Finding a crystal with a set maximum zone-centre phonon frequency without LO shift among crystals that contain oxygen

This search covers 10 crystals that contain oxygen and looks for a maximum zone-centre phonon frequency without LO shift of 1035.06 cm⁻¹ within 30.00 cm⁻¹, using PBE+D3(BJ) as implemented in VASP 6.6.1 for one candidate after another.

The table below lists the volume per atom of each candidate, taken from earlier calculations.

```
candidate  structure  volume per atom (Å³)
LaBiTe2O      P4/nmm                28.612
LiNbSe2O7       Cmcm                13.427
CaZrI2O2        P4mm                21.965
Ca2O            R-3m                20.989
MgO           P4/nmm                14.815
ZnSnO2          P3m1                15.350
TiZnCl2O2       Pmm2                16.688
AsPO4           Pnma                12.772
TiHgCl2O2       Pmm2                18.464
LuScBr2O2       P4mm                18.559
```

For crystals that contain oxygen, earlier results show a maximum zone-centre phonon frequency without LO shift that is mostly lower where the volume per atom is larger. We let this guide which candidate to try.

1. Our first calculation is for MgO: 659.28 cm⁻¹.
2. Too low. The next candidate is AsPO4, with a smaller volume per atom of 12.772 Å³, and it gives 1198.83 cm⁻¹.
3. The linear estimate says a volume per atom of about 13.392 Å³. We pick LiNbSe2O7, whose volume per atom of 13.427 Å³ is the closest available, and obtain 908.94 cm⁻¹.

This search ended without a match. Going by the results so far and the rule that guided the search, the crystal we want should have a volume per atom between 12.772 Å³ and 13.427 Å³, but none of the candidates we have not yet tried falls in that range. The closest we came was LiNbSe2O7, at 908.94 cm⁻¹.